The goal is a crystal with a maximum zone-centre phonon frequency without LO shift of 188.2 cm⁻¹, within 20.0 cm⁻¹, from a pool of 13 crystals of three elements. Calculations with LDA, run in VASP, check the candidates one by one. The following table lists the bulk modulus of the candidates, known from earlier calculations.

| candidate | structure | bulk modulus (GPa) |
|---|---|---|
| Al5GaN6 | P31m | 209.80 |
| NaRhO2 | R-3m | 143.27 |
| LiZnP | half-Heusler | 76.58 |
| LiAlGe | half-Heusler | 63.48 |
| FeSiAs | half-Heusler | 162.65 |
| Zn3Te2Se | I-4m2 | 60.10 |
| HgCdSe2 | P-4m2 | 57.79 |
| Mg4ZnO5 | Immm | 181.71 |
| MoTeSe | P-6m2 | 50.72 |
| LaSc3B | Pm-3m | 68.00 |
| GaIn2Sb3 | I-4m2 | 49.00 |
| Ta2NbN3 | R32 | 371.05 |
| ZrHfN2 | P4/mmm | 295.78 |

Among crystals of three elements, a higher bulk modulus has mostly gone with a higher maximum zone-centre phonon frequency without LO shift in earlier results, and the search uses this to pick candidates.

The search starts with LiAlGe, whose maximum zone-centre phonon frequency without LO shift turns out to be 340.2 cm⁻¹. The result lies above the target. We move to a crystal with a lower bulk modulus, GaIn2Sb3 (49.00 GPa), and get 204.5 cm⁻¹. This crystal meets the target, and the search stops here.